For NbW3Se6S2 (Cm), we seek the biaxial strain in the (001) plane that yields a volume per atom of 20.005 Å³ to within 0.040 Å³, by means of PBE+D3(BJ) calculations in the unnamed plane-wave code. No settings other than -0.8, 0, +0.8 and +1.6 % were included in the calculations.

The search begins at 0 %, where the value is 19.499 Å³.

The result to date is too low. It is established that stretching a crystal usually gives it more volume, so the search continues with +0.8 %, for which a value of 19.754 Å³ is obtained.

The last two runs, joined by a straight line, indicate a setting of about +1.59 %. The nearest available choice is +1.6 %, returning 20.004 Å³.

This value meets the target within the tolerance, and no further calculations are required.